## A worked search through crystals that contain sodium for a given volume per atom

Among 13 crystals that contain sodium, the one with a volume per atom of 23.4 Å³ is to be found, to within 1.0 Å³. The candidates are calculated one at a time in SevenNet with SevenNet-l3i5. Each candidate has a known mean atomic mass, and these values are listed in the following table.

| candidate | structure | mean atomic mass (u) |
|---|---|---|
| BaNaBi | P-62m | 123.1 |
| NaLaSn2O6 | I-42m | 49.5 |
| NaAgSe | P4/nmm | 69.9 |
| NaLi2CuO2 | I4mm | 22.1 |
| Na2HCl | R-3m | 20.6 |
| Na2NbZnO4 | P-6m2 | 33.5 |
| Na3AsS4 | P-43m | 34.0 |
| NaCu2 | P6/mmm | 50.0 |
| Na2LiGa3Se3S3 | P31m | 49.6 |
| NaCNO | R3m | 16.3 |
| BaNaSrLiH6 | F-43m | 26.1 |
| Na2Zn2SbAs | P4mm | 62.2 |
| Na4Mg2SeS3 | P1 | 31.6 |

In earlier results for crystals that contain sodium, crystals with a higher mean atomic mass mostly showed a larger volume per atom. Candidates are therefore picked with this trend in mind.

The calculation is first made for Na2HCl, giving 19.4 Å³. A higher mean atomic mass should bring the value up, so Na2NbZnO4 is chosen, with 33.5 u. Its result is 14.4 Å³. For Na2NbZnO4, the result moved away from the target rather than towards it. It can be seen that mean atomic mass is not the only thing that matters. The search is therefore carried on. A higher mean atomic mass should bring the value up, so Na2Zn2SbAs is chosen, with 62.2 u. Its result is 23.0 Å³. With this crystal the target is reached, so no further candidates need to be calculated.